The question was at which biaxial strain in the (0001) plane the density of Si3Sn (P3m1) reaches 3.49 g/cm³, within 0.01 g/cm³. I answered it with RPBE calculations in GPAW. Runs are possible at -2.4, -1.6, -0.8 and 0 % and at no setting in between.

At 0 %, the first result was 3.44 g/cm³. With the current value too low, and given that stretching a crystal usually lowers its density, the sensible next step was -0.8 %. It produced 3.49 g/cm³. With that, the target of 3.49 g/cm³ is met within the tolerance, and the search is done.